Setting biaxial strain in the (0001) plane so that Nb2PbO6 (R3) has the wanted density

Target: a density of 6.428 g/cm³ for Nb2PbO6 (R3), with a tolerance of 0.009 g/cm³. The setting to vary is the biaxial strain in the (0001) plane, and the calculations use r2SCAN in VASP 6.6.1. The settings available for the runs are -0.5, 0, +0.5 and +1 %, and no others.

First setting: +1 %. Result: 6.367 g/cm³. The value so far is too low. Since stretching a crystal usually lowers its density, we move to 0 %, which gives 6.488 g/cm³. From the last two runs, a linear estimate points to +0.50 %. Rounding to the nearest available setting, we run at +0.5 % and obtain 6.429 g/cm³. That is within the tolerance, and the search ends after three runs.